# Searching films that contain oxygen for a target minimum direct gap

Which of 13 films that contain oxygen has a minimum direct gap of 1.94 eV, within 0.20 eV? The minimum direct gap is determined for one candidate at a time with CP2K using PBE. As a starting point, the mean nearest-neighbour distance of every candidate is available from earlier calculations, and these values are given in the following table.

| candidate | crystal structure | film | mean nearest-neighbour distance (Å) |
|---|---|---|---|
| ScAlGa2O6(100) | – | 12 Å, Sc at the surface | 1.876 |
| TiWO4(001) | P2/c | 9.8 Å | 1.899 |
| MgO(110) | rock salt | 6.0 Å | 2.045 |
| TiO2(110) | P4_2/mnm | 13.0 Å | 1.878 |
| YTaO4(010) | P2_1/c | 9.9 Å | 1.951 |
| PbCO3(001) | Pnma | 4.3 Å | 1.527 |
| ScAl2GaO6(0001) | – | 9 Å, Sc at the surface | 1.893 |
| AlInCdO4(11-20) | R3m | 8.4 Å | 1.989 |
| SiO2(100) | P4_12_12 | 7.5 Å | 1.628 |
| Al2O3(0001) | R-3c | 13.0 Å | 1.827 |
| LaTaO4(001) | C2/m | 14.2 Å | 1.998 |
| HfSnO4(100) | Cmmm | 13.4 Å | 2.036 |
| HfGeO4(001) | I4_1/a | 10.4 Å | 1.851 |

The choice of candidates was guided by earlier results for films that contain oxygen, in which a larger mean nearest-neighbour distance is mostly accompanied by a smaller minimum direct gap.

Calculated first, HfSnO4(100) has a minimum direct gap of 1.28 eV.

As the result falls short of the target, the search turns to a crystal with a smaller mean nearest-neighbour distance, namely AlInCdO4(11-20) (1.989 Å), and obtains 1.09 eV.

Contrary to the guiding rule, the result for AlInCdO4(11-20) lies further from the target, so factors other than the mean nearest-neighbour distance also play a part. Because the last value is too low, TiWO4(001) is chosen next for its smaller mean nearest-neighbour distance of 1.899 Å, yielding 0.60 eV.

That TiWO4(001) moves the result away from the target shows the limits of the rule of thumb, since the mean nearest-neighbour distance is not all that counts. Because the last value is too low, Al2O3(0001) is chosen next for its smaller mean nearest-neighbour distance of 1.827 Å, yielding 5.03 eV.

Drawing a straight line through the two most recent results places the target at a mean nearest-neighbour distance of roughly 1.877 Å, which leads to TiO2(110) (1.878 Å) and a result of 2.03 eV.

As this result meets the target within the tolerance, this crystal is the one being looked for, and the search was complete after five runs.